# Matching a target maximum zone-centre phonon frequency without LO shift within a set of crystals of three elements

We have 11 crystals of three elements. We want one whose maximum zone-centre phonon frequency without LO shift is 159.93 cm⁻¹, give or take 20.00 cm⁻¹. The maximum zone-centre phonon frequency without LO shift comes from PET-OMat-S calculations in UPET, one crystal after another. Here is the volume per atom for each candidate, taken from earlier calculations.

| candidate | volume per atom (Å³) |
|---|---|
| SrZrPt4 (F-43m) | 18.891 |
| Fe2Co7Pd (P3m1) | 11.547 |
| TaMoC2 (P-3m1) | 11.122 |
| Ta5CrC6 (C2/m) | 10.943 |
| MgCd4Te5 (I-4m2) | 35.986 |
| Sn2PbSe3 (P-3m1) | 28.519 |
| Zr3Ta3Sb4 (Amm2) | 21.485 |
| VPbO4 (I4_1/amd) | 14.729 |
| Pb2TeS (R-3m) | 31.015 |
| ZrMoSi (Fmmm) | 16.550 |
| Ti2VPt (Heusler) | 15.181 |

Earlier results for crystals of three elements show that a larger volume per atom mostly goes with a lower maximum zone-centre phonon frequency without LO shift. This guides the choice.

1. The first candidate is TaMoC2. Its maximum zone-centre phonon frequency without LO shift comes out at 640.66 cm⁻¹.
2. Since the result is too high, we choose a crystal with a larger volume per atom. This is Sn2PbSe3, at 28.519 Å³. Its result is 151.37 cm⁻¹.

So this is the crystal we were looking for.